Screening of films that contain silicon for a given work function

Which of 15 films that contain silicon has a work function of 4.102 eV, within 0.060 eV? Candidates are run in turn with PBEsol in GPAW. The candidates and their mean nearest-neighbour distances, as obtained in earlier calculations, are listed here.

| candidate | crystal structure | film | mean nearest-neighbour distance (Å) |
|---|---|---|---|
| YAlSi(110) | Cmcm | 7.4 Å | 2.6772 |
| Ba3Al2Si2(100) | Immm | 8.5 Å | 2.8608 |
| ZrTiSi2(100) | Pmn2_1 | 5.5 Å | 2.4870 |
| NiIrSi4(11-20) | R-3m | 3.9 Å | 2.2958 |
| Si4GeC(010) | Imm2 | 7.2 Å | 2.1240 |
| FePdSi4(11-20) | R-3m | 3.8 Å | 2.3144 |
| Re2SiGe(100) | P2_1 | 9.6 Å | 2.4631 |
| CaAl2Si2(11-20) | P-3m1 | 6.2 Å | 2.5797 |
| NiPdSi2(110) | P2_1/m | 8.6 Å | 2.2643 |
| NaGa3Si(100) | – | 8 Å, Si at the surface | 2.6351 |
| Ti2VSi3(010) | Amm2 | 5.6 Å | 2.5114 |
| Si3Ge2C(11-20) | P3m1 | 5.5 Å | 2.1575 |
| Hf2GaSi(100) | Pmn2_1 | 7.4 Å | 2.5977 |
| LaRhSi3(100) | I4mm | 4.2 Å | 2.5299 |
| MnCdCoSi(110) | P4mm | 3.9 Å | 2.4442 |

Guiding rule, from earlier results for films that contain silicon: the mean nearest-neighbour distance and the work function mostly move in opposite directions, so a larger mean nearest-neighbour distance points to a smaller work function.

1. The first candidate is NiIrSi4(11-20). Its work function comes out as 4.777 eV.
2. Above target. The next candidate, Ti2VSi3(010), has a larger mean nearest-neighbour distance of 2.5114 Å and returns 4.581 eV.
3. Too high. Moving to a larger mean nearest-neighbour distance, YAlSi(110) (2.6772 Å) is calculated and yields 3.949 eV.
4. Fitting a straight line to the last two results gives a mean nearest-neighbour distance near 2.6371 Å. NaGa3Si(100), with 2.6351 Å, is closest among those left and returns 3.417 eV.
5. NaGa3Si(100) deviates from the expected trend: its value moved away from the target. Mean nearest-neighbour distance alone does not determine the outcome. Continuing. Since the result is below target, LaRhSi3(100) is chosen for its smaller mean nearest-neighbour distance of 2.5299 Å. It gives 4.146 eV.

This is the crystal that was looked for, and the search ends.